Locating a target mean nearest-neighbour distance among crystals of two elements

One candidate at a time, the mean nearest-neighbour distance of 12 crystals of two elements is calculated with PET-MAD-S 1.6+D3(BJ) in UPET 0.3.1 until one lies within 0.0300 Å of 2.1370 Å.

The following table gives the mean atomic mass of each candidate, which is already known.

| candidate | structure | mean atomic mass (u) |
|---|---|---|
| Al2O3 | R-3c | 20 |
| SnO2 | Fd-3m | 50 |
| MgBr2 | CdI2 type | 61 |
| InN | wurtzite | 64 |
| Ge3N4 | P6_3/m | 39 |
| SiO2 | P3_221 | 20 |
| SnS2 | P4_2/nmc | 61 |
| TeBr4 | I4_1/amd | 89 |
| Sb2O3 | Fdd2 | 58 |
| GeS2 | P4_2/nmc | 46 |
| GaSe | P6_3/mmc | 74 |
| InSe | P6_3/mmc | 97 |

Guiding the choice is a trend seen in earlier results for crystals of two elements, where a higher mean atomic mass mostly goes with a larger mean nearest-neighbour distance.

The first candidate is Sb2O3, with a mean nearest-neighbour distance of 1.9630 Å.

Since the result is below the target, the next candidate has a higher mean atomic mass. The choice is GaSe (74 u), which gives 2.4477 Å.

Drawing a straight line through the two latest results gives a mean atomic mass of about 64 u. Among the remaining crystals, InN (64 u) is nearest, with a result of 2.1528 Å.

With 2.1528 Å, InN meets the target of 2.1370 Å, after three runs.